**Selecting among crystals of space group P-6m2 that contain carbon by density**

For 10 crystals of space group P-6m2 that contain carbon, the density is calculated with PET-OMat-S in UPET, candidate by candidate, until one reaches 6.2 g/cm³ within 0.2 g/cm³.

Each candidate's mean atomic mass is available in advance and appears in the table below.

\begin{tabular}{lr}
\hline
candidate & mean atomic mass (u) \\
\hline
Hf4AlInC2 & 110.0 \\
TaWMo2C4 & 75.6 \\
ZrTaC2 & 74.0 \\
TiTaC2 & 63.2 \\
Zr4AlCdC2 & 66.0 \\
HfTaC2 & 95.9 \\
Ti2CN & 30.4 \\
Cd3Ge3B2C2 & 60.1 \\
TaNb4C2N3 & 61.9 \\
Ta2NbCN2 & 82.5 \\
\hline
\end{tabular}

In crystals of space group P-6m2 that contain carbon, the density is mostly higher when the mean atomic mass is higher, as earlier results show. The search uses this trend to pick candidates.

The first run, for Hf4AlInC2, yields a density of 10.6 g/cm³. To lower the result, the search moves to a lower mean atomic mass, choosing ZrTaC2 (74.0 u). Its result is 10.2 g/cm³. The result is too high, so the next candidate has a lower mean atomic mass: Ti2CN, with 30.4 u. It gives 4.3 g/cm³. The result lies below the target. Next is Cd3Ge3B2C2, whose mean atomic mass of 60.1 u is higher, and the calculation gives 6.3 g/cm³. The value meets the target 6.2 g/cm³ within the tolerance, so this crystal is the result of the search.